Among 17 crystals of space group I4/mcm, we look for a density of 11.9 g/cm³, within 0.4 g/cm³. The density of each candidate is calculated in turn, with PBEsol in the unnamed code. Here are the candidates together with their known mean atomic mass.

| candidate | mean atomic mass (u) |
|---|---|
| In2Ag | 112.5 |
| SrSnO3 | 50.9 |
| Mn2P | 46.9 |
| CuAg2 | 93.1 |
| Na2Li | 17.6 |
| Mn2B | 40.2 |
| KInS2 | 54.5 |
| RbInS2 | 66.1 |
| CsInS2 | 78.0 |
| Al5Co | 32.3 |
| LiSi2 | 21.0 |
| La2Zn | 114.4 |
| Ga2Ge | 70.7 |
| Na2Au | 81.0 |
| Hf2Si | 128.4 |
| Ta2Be | 123.6 |
| NaGaTe2 | 87.0 |

The search is guided by a trend seen in earlier results for crystals of space group I4/mcm, where a higher mean atomic mass mostly goes with a higher density. We start with Na2Au. Its density is 5.5 g/cm³. The result is below the target, so the next candidate should have a higher mean atomic mass. We take Hf2Si, whose mean atomic mass is 128.4 u, and get 11.7 g/cm³. The answer is Hf2Si: its 11.7 g/cm³ meets the target, and we needed two runs to find it.